**LuNbO4 (P-4m2): pressure required for a specified change in volume per atom**

For LuNbO4 (P-4m2), the pressure is varied until the change in volume per atom reaches -2.2 % within 0.2 %. All runs use MACE-MPA-0 in MACE 0.3.16. Calculations can be performed at 4, 8, 12 and 16 GPa only.

A first calculation at 12 GPa gives -5.5 %. Too low, but a single run cannot show which way to move. The second run, at 8 GPa, yields -3.9 %. From the last two runs, a linear estimate places the target at about 3.8 GPa. At 4 GPa, the nearest setting available, the result is -2.1 %. That lies within the tolerance, which ends the search.